We determine the biaxial strain in the (001) plane at which YN (rock salt) attains a strain normal to the plane of -0.39 % to within 0.08 %, using r2SCAN in GPAW. The accessible settings are restricted to -1.6, -0.8, +0.8 and +1.6 %.

At -1.6 %, the initial calculation yields 0.84 %.

-0.8 % is chosen next because the value is too high and a crystal that is stretched in a plane usually gets thinner across it. This run gives 0.41 %.

Linear estimation from the two latest runs gives about +0.69 %. The nearest available setting is +0.8 %, which returns -0.40 %.

The search is complete after three runs, since this value matches the target within the tolerance.